The aim was to identify, among 10 crystals of space group P-6m2, a crystal whose formation energy is −0.478 eV/atom to within 0.090 eV/atom, with each candidate calculated in turn by PBEsol in the unnamed plane-wave code.

Earlier calculations provide the mean nearest-neighbour distance for every candidate, as summarized below.

```
candidate   mean nearest-neighbour distance (Å)
Ru9Mo                                     2.636
Y2GaInO6                                  2.058
LaAlSi                                    2.716
Th2CoAu3                                  2.819
InCu2Ag                                   2.513
Y2AgAuO4                                  2.079
Gd2GaAu2Bi                                2.851
NbMoN2                                    2.181
ScAlN2                                    2.030
TiW2CN2                                   2.153
```

The choice among the candidates is guided by earlier results for crystals of space group P-6m2, in which a larger mean nearest-neighbour distance mostly came with a higher formation energy. The search starts with Y2AgAuO4, which yields a formation energy of −2.287 eV/atom. The value lies below the target, and the next candidate, Th2CoAu3, has a larger mean nearest-neighbour distance of 2.819 Å. It yields −0.453 eV/atom. This crystal is therefore the one that was looked for, and the search ends after two runs.